### Searching films that contain iron for a target net spin moment per atom

This search covered 11 films that contain iron and sought a net spin moment per atom of 1.81 μB, within 0.04 μB. Each candidate was calculated individually with PBEsol using the unnamed plane-wave code.

The following table lists the candidates together with their density of states near the Fermi level, taken from earlier calculations.

```json
[
  {"candidate": "Fe2Co3Ge(10-10)", "crystal structure": "P-3m1", "film": "10.3 Å", "DOS within 0.2 eV of the Fermi level (states/eV per atom)": 0.679},
  {"candidate": "MnFePdSi(110)", "crystal structure": "F-43m", "film": "4.1 Å", "DOS within 0.2 eV of the Fermi level (states/eV per atom)": 0.857},
  {"candidate": "FeCo3(11-20)", "crystal structure": "P-6m2", "film": "7.4 Å", "DOS within 0.2 eV of the Fermi level (states/eV per atom)": 0.853},
  {"candidate": "FeCoCu(010)", "crystal structure": "–", "film": "8 Å, Cu at the surface", "DOS within 0.2 eV of the Fermi level (states/eV per atom)": 0.816},
  {"candidate": "LiFeO2(11-20)", "crystal structure": "R-3m", "film": "5.6 Å", "DOS within 0.2 eV of the Fermi level (states/eV per atom)": 0.421},
  {"candidate": "AlFe2Rh(110)", "crystal structure": "–", "film": "8 Å, Rh at the surface", "DOS within 0.2 eV of the Fermi level (states/eV per atom)": 1.074},
  {"candidate": "Fe3Sn(0001)", "crystal structure": "P6_3/mmc", "film": "4.3 Å", "DOS within 0.2 eV of the Fermi level (states/eV per atom)": 1.116},
  {"candidate": "FeCoB2(100)", "crystal structure": "I-4m2", "film": "4.4 Å", "DOS within 0.2 eV of the Fermi level (states/eV per atom)": 0.697},
  {"candidate": "MnFeNiPt(11-20)", "crystal structure": "R3m", "film": "6.7 Å", "DOS within 0.2 eV of the Fermi level (states/eV per atom)": 1.111},
  {"candidate": "FePd(10-10)", "crystal structure": "R-3m", "film": "3.9 Å", "DOS within 0.2 eV of the Fermi level (states/eV per atom)": 0.889},
  {"candidate": "Fe2O3(0001)", "crystal structure": "R-3c", "film": "8.8 Å", "DOS within 0.2 eV of the Fermi level (states/eV per atom)": 0.772}
]
```

Among films that contain iron, a higher density of states near the Fermi level had mostly gone with a larger net spin moment per atom in earlier results, and this was used to select the next candidate.

The first candidate was Fe2Co3Ge(10-10), with a calculated net spin moment per atom of 1.58 μB.

The result fell short of the target, so a candidate with a higher density of states near the Fermi level was calculated next. For Fe2O3(0001), with 0.772 states/eV per atom, the result was 0.80 μB.

With Fe2O3(0001), the result moved in the wrong direction, which indicated that the density of states near the Fermi level was not all that counted. Further candidates were calculated. As the result was too low, Fe3Sn(0001) followed, with a higher density of states near the Fermi level of 1.116 states/eV per atom. It gave 1.81 μB.

The result met the target of 1.81 μB within the tolerance, and this crystal was taken as the one sought.